**Which of the crystals that contain cadmium has the band gap I need**

Among 13 crystals that contain cadmium, I wanted one with a band gap of 0.58 eV, to within 0.05 eV. The band gap was calculated with RPBE in SIESTA 5.4.2 for one candidate at a time. I used structures that had already been relaxed with PBE. The candidates, with their known mean atomic mass:

```json
[
  {"candidate": "Mg2ZnCd4HgTe8", "structure": "Imm2", "mean atomic mass (u)": 111.6},
  {"candidate": "Mg2ZnCd4S7", "structure": "R-3m", "mean atomic mass (u)": 56.3},
  {"candidate": "Cd2HgSeS2", "structure": "P3m1", "mean atomic mass (u)": 94.8},
  {"candidate": "Cd5Se4S", "structure": "R3m", "mean atomic mass (u)": 91.0},
  {"candidate": "ZnCdPb6Se8", "structure": "P2/m", "mean atomic mass (u)": 128.3},
  {"candidate": "ScInCdO4", "structure": "R3m", "mean atomic mass (u)": 48.0},
  {"candidate": "Be2Cd2HgSe5", "structure": "P3m1", "mean atomic mass (u)": 83.8},
  {"candidate": "BeCdHgTe3", "structure": "P3m1", "mean atomic mass (u)": 117.5},
  {"candidate": "CdTiO3", "structure": "R-3", "mean atomic mass (u)": 41.7},
  {"candidate": "Mg2Cd2HgSe5", "structure": "P3m1", "mean atomic mass (u)": 86.9},
  {"candidate": "Mg3Cd3Te2SeS3", "structure": "P31m", "mean atomic mass (u)": 70.0},
  {"candidate": "Mn3CdTe4", "structure": "P-3m1", "mean atomic mass (u)": 98.5},
  {"candidate": "CdPbTe2", "structure": "R-3m", "mean atomic mass (u)": 143.7}
]
```

In earlier results for crystals that contain cadmium, the band gap is mostly smaller when the mean atomic mass is higher. This trend guides the choice. I began with Mg2ZnCd4HgTe8 and got 0.96 eV. To bring the value down I chose ZnCdPb6Se8, with a higher mean atomic mass (128.3 u). It gives 0.62 eV. That is close enough to 0.58 eV, so the search ends with this crystal.